The search covers 11 crystals of space group I-42m and looks for a formation energy of −0.8305 eV/atom within 0.0600 eV/atom. Each candidate is calculated in turn with r2SCAN in the unnamed code.

The mean atomic mass of each candidate is already known:

```
candidate,mean atomic mass (u)
ZrZnCu2Se4,75
ZrSn3O8,48
AlCd2AgO4,53
CdAg2SiTe4,108
MgGa2SiN4,31
ZrHf2SnSe8,100
Sc2CuAgS4,49
KGe2BiO6,49
Cu3SbSe4,79
Li4CuAg3S4,45
Cu2ZnSnS4,55
```

For crystals of space group I-42m, the formation energy is mostly higher where the mean atomic mass is higher, according to earlier results. The next candidate is chosen on this basis.

The search starts with MgGa2SiN4, whose formation energy comes out as −0.9820 eV/atom. To raise the result, Li4CuAg3S4 is tried, with a higher mean atomic mass of 45 u. It gives −0.7921 eV/atom. With this crystal the target −0.8305 eV/atom is met, and the search ends after two runs.